### Matching a wanted formation energy within crystals of space group C222

We search 10 crystals of space group C222 for a formation energy of -0.83 eV/atom, within 0.10 eV/atom. Each candidate is calculated in turn with PBEsol in CP2K 2026.2. The mean nearest-neighbour distance of each candidate is known from earlier calculations. The values are listed below.

| candidate | mean nearest-neighbour distance (Å) |
|---|---|
| Sc2TaNbO8 | 1.98 |
| Ti2NbGe6 | 2.68 |
| AlSi2Se6 | 2.31 |
| Hf3WO8 | 2.03 |
| AuPdSn8 | 2.85 |
| WMo2Si6 | 2.56 |
| AlSi2O6 | 1.63 |
| ZrHfSn2S8 | 2.53 |
| CdHg2Te3 | 2.84 |
| AlSi2S6 | 2.14 |

Among crystals of space group C222, earlier results link a larger mean nearest-neighbour distance to a higher formation energy in most cases. This guides the search. First comes AlSi2O6. Its result is -2.50 eV/atom. Too low. The next candidate should have a larger mean nearest-neighbour distance. Hf3WO8, at 2.03 Å, gives -3.09 eV/atom. For Hf3WO8, the value moved away from the target, contrary to the rule of thumb. The mean nearest-neighbour distance alone does not decide the result. We continue. Since the result is too low, Ti2NbGe6 comes next. Its mean nearest-neighbour distance of 2.68 Å is larger. The calculation gives -0.45 eV/atom. By a straight line through the last two results, the target needs a mean nearest-neighbour distance of about 2.59 Å. We pick WMo2Si6, whose mean nearest-neighbour distance of 2.56 Å is closest. It gives -0.47 eV/atom. Too high. The next candidate should have a smaller mean nearest-neighbour distance. ZrHfSn2S8, at 2.53 Å, gives -0.81 eV/atom. This meets the target of -0.83 eV/atom, so the search ends here.